**Search over number of layers for a given mean nearest-neighbour distance of GeS (Pnma)**

At which number of layers does the mean nearest-neighbour distance of GeS (Pnma) come to 2.4662 Å, within 0.0020 Å? Calculations with rVV10 in the unnamed code are used to answer this. Results can be obtained for 1, 2, 3 and 5 layers, and for no setting in between or beyond.

A first run at 5 layers yields 2.4795 Å.
The first run used the setting at one end of the range. Its value was too high. Only settings on one side are left, so 2 layers is next. It gives 2.4658 Å.
This run is within the tolerance. No further settings are tried.